Which of 16 sheets that contain hafnium has an ionisation energy of 6.916 eV, within 0.050 eV, was determined by calculating the ionisation energy of the candidates one by one with HSE06@PBE in GPAW. All calculations were performed on geometries previously relaxed with r2SCAN+D3(BJ).

For each candidate, the band gap obtained in earlier calculations is summarized in the table below.

| candidate | form | band gap (eV) |
|---|---|---|
| ZrHfSe3S | single layer | 1.4 |
| ZrHfSe4 | 2 layers | 1.3 |
| HfSe2 | 3 layers | 1.3 |
| Zr2Hf3S10 | single layer | 2.2 |
| Hf2Se3S | 3 layers | 1.4 |
| Hf3Se5S | 2 layers | 1.5 |
| ZrHf3Se8 | single layer | 1.4 |
| ZrHfSn2S8 | 2 layers | 2.2 |
| HfS2 | 2 layers | 2.2 |
| HfPt2S6 | single layer | 2.4 |
| ZrHf2Se5S | single layer | 1.5 |
| Zr2HfSe6 | 3 layers | 1.3 |
| HfSn2S6 | single layer | 1.9 |
| ZrHf2Se6 | single layer | 1.4 |
| ZrHf2Te2S4 | single layer | 1.4 |
| ZrHf3Se3S5 | single layer | 1.6 |

Candidates were selected with the help of earlier results for sheets that contain hafnium, which show that a larger band gap mostly coincides with a higher ionisation energy. A value of 6.112 eV was obtained for the first candidate, ZrHf2Se5S. Since the value fell short of the target, Zr2Hf3S10, with a larger band gap of 2.2 eV, was calculated next, yielding 6.949 eV. With this value, the crystal sought was found, and no further candidates were examined.